A screen of crystals that contain copper by volume per atom

Which of 12 crystals that contain copper has a volume per atom of 20.8 Å³, within 0.2 Å³? The volume per atom was calculated for one candidate at a time with SevenNet-0 in SevenNet. Each candidate is listed below together with its known mean atomic mass.

```
candidate    structure  mean atomic mass (u)
NiCu3       Cu3Au type                  62.3
CuMo            P4/mmm                  79.7
ScGaCu2O4         Imm2                  38.2
CuO          rock salt                  39.8
ZnCuSn2O6           R3                  46.2
Al4CuRu         P4/nmm                  45.4
Al3NiCuIr         Cmcm                  65.9
Zn4CoCuHg4        Cmm2                 118.6
Cu3Ge             Pmmn                  65.8
MgCuO2              Pm                  30.0
InCu4Ag          F-43m                  79.5
In2CuAg4Pd        Pmm2                 103.9
```

Within crystals that contain copper, the mean atomic mass and the volume per atom have mostly risen together in earlier results, those with a higher mean atomic mass having a larger volume per atom. The next candidate is chosen accordingly.

1. A first calculation on Al3NiCuIr yields 13.5 Å³.
2. The next candidate is Zn4CoCuHg4, selected for its higher mean atomic mass of 118.6 u, since the previous value was too low. Its result is 20.9 Å³.

Since the value is within the tolerance, this crystal is identified as the one sought, and no further candidates need to be examined.